The question addressed here is which of 10 crystals that contain lutetium has a formation energy of -3.19 eV/atom, within 0.10 eV/atom. The formation energy is calculated with PBEsol in SIESTA, one candidate at a time.

The table below gives, for each candidate, the mean nearest-neighbour distance from earlier calculations.

| candidate | structure | mean nearest-neighbour distance (Å) |
|---|---|---|
| Lu3GaO6 | Cm | 2.06 |
| Lu2Pd2Si | P4/mbm | 2.71 |
| Lu3InC | Pm-3m | 2.55 |
| Lu2MgTa | Heusler | 3.06 |
| Ba2LuSbO6 | Fm-3m | 2.22 |
| LuScTa2Se8 | Cm | 2.51 |
| Lu2ZnS4 | spinel | 2.46 |
| RbLuS2 | R-3m | 2.84 |
| LuYMg6 | P4/mmm | 3.23 |
| LaLuTaNbO8 | P2 | 1.99 |

In earlier results for crystals that contain lutetium, the mean nearest-neighbour distance and the formation energy mostly rise together: a larger mean nearest-neighbour distance goes with a higher formation energy. This is used to select candidates.

Starting with Ba2LuSbO6, the calculation gives a formation energy of -2.89 eV/atom. Since the value is too high, a candidate with a smaller mean nearest-neighbour distance follows, namely Lu3GaO6 with 2.06 Å. The calculation gives -3.20 eV/atom. This crystal is the one looked for, and no further candidates need to be examined.